## Searching crystals of three elements for a target minimum direct gap

We search among 11 crystals of three elements for one with a minimum direct gap of 1.54 eV within 0.05 eV, computing one candidate at a time with N12 in VASP 6.6.1. For each candidate we already know the mean atomic mass, given below:

\begin{tabular}{lrr}
\hline
candidate & structure & mean atomic mass (u) \\
\hline
BaPdO3 & P6\_3/mmc & 58.3 \\
BaTiO3 & cubic perovskite & 46.6 \\
BaMg2Sb2 & P-3m1 & 85.9 \\
Ba2SO & Pmma & 80.7 \\
MgZn5Se6 & Pmm2 & 68.8 \\
MgGeAs2 & I-42d & 61.7 \\
Al3SbAs2 & Imm2 & 58.8 \\
ZnGeAs2 & I-42d & 72.0 \\
Mg2PN3 & Cmc2\_1 & 20.3 \\
MgHgTe2 & I-42d & 120.0 \\
Zn2SeS & I-42d & 60.4 \\
\hline
\end{tabular}

Among crystals of three elements, a higher mean atomic mass has mostly gone together with a smaller minimum direct gap in earlier results, and the search makes use of this.

We begin with BaMg2Sb2 and find 1.31 eV. Too low. Next comes Ba2SO, with a lower mean atomic mass of 80.7 u. We obtain 1.51 eV. This crystal is the one the search looks for, and the search ends after two runs.